I looked for the pressure at which the lattice parameter a of MgO (P6_3/mmc) reaches 3.37 Å, within 0.01 Å, by calculating it with r2SCAN in the unnamed plane-wave code. Only 0, 4, 8, 12 and 16 GPa can be used as settings.

I started at 0 GPa, which gives 3.48 Å. I found the value to be too high. As pressure usually shortens the lattice parameters, the next setting to try was 8 GPa, and it gave 3.42 Å. Drawing a straight line through the two most recent results puts the target at roughly 14.7 GPa. The nearest setting I can use is 16 GPa. It gives 3.37 Å. That is close enough to the target of 3.37 Å, and no further runs were needed.

I summarize every run from this section in the following table, in the order in which it was made.

| pressure (GPa) | a (Å) |
|---|---|
| 0 | 3.48 |
| 8 | 3.42 |
| 16 | 3.37 |